## Which pressure gives ScInN2 (R-3m) the lattice parameter c we want?

For ScInN2 (R-3m), which pressure gives a lattice parameter c of 15.3290 Å, within 0.0100 Å? I find out by running PBEsol calculations in Quantum ESPRESSO 7.5. Keep in mind that the calculations cover just 0, 2, 4 and 8 GPa. Values in between were not computed.

Starting at 0 GPa, I obtain 15.5392 Å.

The value so far is too high. Since pressure usually shortens the lattice parameters, I know which side to search on, and I try 4 GPa next. It gives 15.4283 Å.

The linear estimate from the last two runs is about 7.6 GPa. I use 8 GPa, the nearest available setting, which gives 15.3262 Å.

Close enough: the search finishes here, after three runs in total.